Mean nearest-neighbour distance of BaSrRu2O6 (Amm2) as a function of strain along [100] under uniaxial stress

We asked at which strain along [100] under uniaxial stress the mean nearest-neighbour distance of BaSrRu2O6 (Amm2) reaches 2.1463 Å, to within 0.0005 Å, and answered this with SevenNet-l3i5 calculations in SevenNet. Runs could be performed only at 0, +0.8, +1.6 and +2.4 %.

The search begins at 0 %, with a result of 2.1396 Å. At this point the value is too low. It is known that stretching a crystal usually moves its atoms apart. Following this, we chose +1.6 %, which gives 2.1465 Å. That result lies within the tolerance, so the search stops after two runs.